Using Quantum ESPRESSO 7.5 with PBEsol, we determined which biaxial strain in the (0001) plane brings the elastic constant C12 of SrHgO2 (R-3m) to 29.39 GPa, allowing a deviation of 0.50 GPa. Runs are available at -1.5, -0.75, 0, +0.75 and +1.5 % and at no other settings.

At 0 %, the calculated value is 34.14 GPa.

The value exceeds the target. To establish the direction of change, we ran a second calculation at -1.5 %, which yields 39.25 GPa.

A straight line through the last two runs reaches the target at about +1.39 %. The nearest available setting is +1.5 %, which gives 29.32 GPa.

This meets the target within the tolerance, and the search is therefore complete.